Among 14 sheets that contain selenium, one with an electron affinity of 4.038 eV ± 0.040 eV is to be found. PBE+D3(BJ) calculations in GPAW 26.7.0 are made for one candidate at a time. For reference, band gap is listed below for all candidates, taken from calculations made earlier.

| candidate | form | band gap (eV) |
|---|---|---|
| ZrHfSe2S2 | 3 layers | 0.5 |
| Y2Te2Se | parallel, Te over Y | 0.7 |
| In6Te2Se3S | 2 layers | 1.0 |
| Pt2SnSe6 | single layer | 1.0 |
| Bi4Te2Se3S | single layer | 0.8 |
| InSb2Se4Br | 2 layers | 1.2 |
| BiSb5Te6Se3 | single layer | 0.7 |
| WSe2 | 5 layers | 1.0 |
| HfPt3Se8 | single layer | 0.6 |
| Bi4Te4SeS | 2 layers | 0.5 |
| HgSnSe2 | 2 layers | 0.8 |
| MoSe2 | 3 layers | 0.9 |
| HfSe2 | parallel, Se over a deeper Se | 0.4 |
| VAgP2Se6 | 2 layers | 0.3 |

The candidates were chosen with the help of a trend seen in earlier results for sheets that contain selenium: where the band gap is larger, the electron affinity is mostly smaller.

The search is started with WSe2. Its electron affinity is found to be 3.827 eV.

Since the value is too low, a smaller band gap is looked for. MoSe2 (0.9 eV) is chosen and gives 4.052 eV.

This crystal is therefore the one that was sought, and the search ends after two runs.